What thickness of a film with (11-20) faces gives FeMo2 (CdI2 type) the density of states near the Fermi level we are after

The aim was a density of states near the Fermi level of 0.868 states/eV per atom for FeMo2 (CdI2 type), within 0.020 states/eV per atom, by adjusting the thickness of a film with (11-20) faces. All runs were PBEsol calculations in GPAW. The calculations can only be run at 4.3, 6.5, 8.7 and 10.9 Å.

I started at 6.5 Å, which gave 1.017 states/eV per atom. Since the result is above the target and one run says nothing about the direction, I ran a second calculation at 4.3 Å, which came to 1.302 states/eV per atom. Moving that way made matters worse, so the next run was on the other side, at 8.7 Å, and it came out at 0.932 states/eV per atom. Since the value moved towards the target without reaching it, I carried on in the same direction to 10.9 Å, which gave 0.855 states/eV per atom. That falls within the tolerance, so no further runs were needed.